Using PBEsol in VASP, we determine the strain along [0001] under uniaxial stress at which Al2O3 (R-3c) attains a basal-plane lattice thermal conductivity at 300 K of 38.80 W/(m K), to within 0.30 W/(m K). We compute this quantity only at -3, -2, -1 and 0 %.

At 0 %, the calculation yields 33.73 W/(m K). The search starts at one end of the range, where the value turns out too low. The remaining settings all lie on one side, and the run with -2 % returns 37.27 W/(m K). A linear estimate from the last two runs puts the target near -2.9 %, so we run at -3 %, the closest available setting, and obtain 38.90 W/(m K). This run satisfies the tolerance and completes the search.

We summarize all of these runs below, in the order in which they were made.

| strain (%) | basal-plane lattice thermal conductivity at 300 K (W/(m K)) |
|---|---|
| 0 | 33.73 |
| -2 | 37.27 |
| -3 | 38.90 |